Suppose a volume per atom of 20.57 Å³ is required, within 0.40 Å³. Which of 8 crystals of space group P-3m1 provides it? We calculate candidates one at a time, using UPET with PET-OMat-S. The table gives the known mean atomic mass of the candidates.

| candidate | mean atomic mass (u) |
|---|---|
| ZrMo3N4 | 54 |
| NiCu3Pt2 | 107 |
| Zr2TaC3 | 67 |
| CuAu3Sn4 | 141 |
| LiCuSi2B2 | 25 |
| CuAu2Sn3 | 136 |
| Cr6GeSn | 63 |
| LiFeS2 | 32 |

Here we rely on earlier results for crystals of space group P-3m1, in which a higher mean atomic mass mostly goes together with a larger volume per atom.

1. Starting with Zr2TaC3, the calculation gives a volume per atom of 12.36 Å³.
2. As the value falls short of the target, the next candidate should have a higher mean atomic mass. This is CuAu2Sn3, at 136 u, which gives 22.38 Å³.
3. To bring the result down, the search picks a crystal with a lower mean atomic mass: NiCu3Pt2 (107 u). It gives 13.15 Å³.

Taken together, the results so far and the rule that guided the search place the wanted crystal at a mean atomic mass between 107 u and 136 u. None of the untried candidates falls in that interval, so the search ends here without a match. The closest result was that of CuAu2Sn3, at 22.38 Å³.